Screening crystals that contain zirconium for a target effective hole mass

We searched among 8 crystals that contain zirconium for one with an effective hole mass of 0.54 mₑ, within 0.04 mₑ, calculating the effective hole mass with GLLB-SC in GPAW 26.7.0 for one candidate at a time. Prior to these calculations, the crystal structures were relaxed with PBEsol.

The candidates and their band gap, taken from earlier calculations, are summarised in the following table.

| candidate | structure | band gap (eV) |
|---|---|---|
| ZrSiC2 | R3m | 2.0 |
| ZrSi3GeSnN8 | R3m | 2.2 |
| ZrP2S6 | Fdd2 | 3.6 |
| ZrPdSn | half-Heusler | 0.5 |
| ZrHfSi2O8 | I-4 | 7.6 |
| ZrS2 | P4_2/nmc | 1.8 |
| ZrSnSe2S2 | C2 | 2.0 |
| CaZrAl2O6 | R32 | 6.5 |

Earlier results for crystals that contain zirconium link a larger band gap to a larger effective hole mass in most cases, and this tendency served as a guide in choosing among them. We began with ZrSiC2, for which the calculation yields 0.86 mₑ. The value exceeds the target, and we therefore selected ZrPdSn, whose band gap of 0.5 eV is smaller. Its calculation gives 0.55 mₑ. With agreement within the tolerance, this crystal is the one sought, found after two runs.